Identification of a crystal with a prescribed effective hole mass among crystals of space group P2_1/m that contain sulfur

Which of 8 crystals of space group P2_1/m that contain sulfur has an effective hole mass of 0.7 mₑ, within 0.1 mₑ, is examined here with rev-vdW-DF2 in VASP, the effective hole mass being calculated for one candidate at a time. The following table lists the candidates together with their minimum direct gap, taken from earlier calculations.

| candidate | minimum direct gap (eV) |
|---|---|
| Mo2SeS3 | 1.329 |
| Ca3SO6 | 3.499 |
| Ge4Te2SeS | 0.534 |
| Ge3SO6 | 3.298 |
| HfS3 | 1.163 |
| GeSnS2 | 1.015 |
| Sn2Se3S | 0.606 |
| WMoSe3S | 1.210 |

The choice of candidates was guided by earlier results for crystals of space group P2_1/m that contain sulfur, according to which those with a larger minimum direct gap mostly show a larger effective hole mass.

A value of 0.1 mₑ is found for the first candidate, Ge4Te2SeS.

The result lies below the target. Accordingly, Mo2SeS3, whose minimum direct gap of 1.329 eV is larger, is calculated next and gives 0.9 mₑ.

Linear estimation based on the previous two results points to a minimum direct gap of about 1.130 eV. Accordingly, HfS3, with 1.163 eV, is calculated next, giving 0.7 mₑ.

The target of 0.7 mₑ is reached within the tolerance, and the search was completed after three runs with this crystal.